### Looking through crystals that contain nitrogen for a given band gap

We have 13 crystals that contain nitrogen and want one whose band gap is 1.88 eV, plus or minus 0.20 eV. One candidate at a time, we calculate it with HSE06 in VASP 6.6.1. One thing to keep in mind: the structures were relaxed beforehand with a different method, PBEsol.

Here's the mean atomic mass of each candidate, known before we start.

| candidate | mean atomic mass (u) |
|---|---|
| Sn3N4 (P31c) | 58.9 |
| ScAl3N4 (P3m1) | 22.7 |
| ScAl3In2N6 (P31m) | 36.6 |
| RbTiCuN2 (P-4m2) | 45.0 |
| Y6ScGaN8 (P2/m) | 47.5 |
| ScAl2GaN4 (R3m) | 28.1 |
| Hf2VN3 (P2/m) | 75.0 |
| Ga4PN3 (P-43m) | 44.0 |
| NaTiCuN2 (P-4m2) | 32.5 |
| Zn2SiGeN4 (Pc) | 35.9 |
| Zr4HfWN6 (Pm) | 67.6 |
| W3PN2 (R32) | 101.8 |
| Ba3LiN (P6_3/mmc) | 86.6 |

We can lean on what is known for crystals that contain nitrogen. There, those with a higher mean atomic mass have mostly shown a smaller band gap, and this guides the choice. For the first run we take W3PN2 and get 0.00 eV. Since that's too low, we look for a lower mean atomic mass. For Hf2VN3 the mean atomic mass is 75.0 u, and the result is 0.00 eV. The value is below the target, so we move to Y6ScGaN8, with its lower mean atomic mass of 47.5 u. It gives 1.30 eV. If we draw a straight line through the last two points, the target sits at a mean atomic mass near 35.2 u. The closest remaining candidate is Zn2SiGeN4, at 35.9 u, which gives 4.18 eV. Using a straight line through the two latest results, we'd want a mean atomic mass of about 45.2 u. Among those left, RbTiCuN2 is nearest at 45.0 u, and its result is 1.88 eV. So this crystal is the match, and the search ends after five runs.